For ZrTi5 (P-6m2), the question is which pressure gives a density of states near the Fermi level of 0.975 states/eV per atom, within 0.005 states/eV per atom. Calculations with PBEsol, run in VASP 6.6.1, are used to answer it. Calculations are available only at the following settings: 0, 5, 10 and 20 GPa.

The search starts at 20 GPa, and the value there is 0.915 states/eV per atom. Run one used an extreme setting and fell short of the target. With only one direction left to try, 10 GPa came next and gave 0.949 states/eV per atom. Going on in the same direction, the next calculation is at 5 GPa. It gives 0.976 states/eV per atom. The value is within the tolerance, which completes the search after three runs.